The question is which of 15 crystals of three elements reaches a density of 12.658 g/cm³, within 0.400 g/cm³. Each candidate is calculated in turn, with PBEsol in the unnamed code.

For every candidate, the mean atomic mass is known in advance. It is listed below.

```
candidate,mean atomic mass (u)
Zr3Si3P8 (P-6),43.3
Ba3B2As4 (P2_12_12_1),81.5
MgZn7O8 (Amm2),38.1
HfPbO3 (R3m),86.7
TiGa2Ag (P4/mmm),73.8
GaIn3Te4 (P-1),115.6
VCoB2 (I-4m2),32.9
Pt4Si3Ge (Pm),117.2
Ca3SnN (Pm-3m),50.6
Cr2NiS4 (C2/m),41.6
VNi3Si4 (Pm),42.4
Al2Cu3Pt3 (R-3m),103.7
SrMgO2 (P4/mmm),36.0
BeSeO4 (I-4),25.3
Si2GeSn (R3m),61.9
```

The choice uses a trend seen before in crystals of three elements. Crystals of this kind with a higher mean atomic mass mostly have a higher density.

1. Zr3Si3P8 is calculated first. The density is 3.841 g/cm³.
2. This is too low. The next choice is Pt4Si3Ge, whose mean atomic mass is higher, at 117.2 u. It gives 12.779 g/cm³.

The result is within the tolerance. This crystal is the answer. The search took two runs.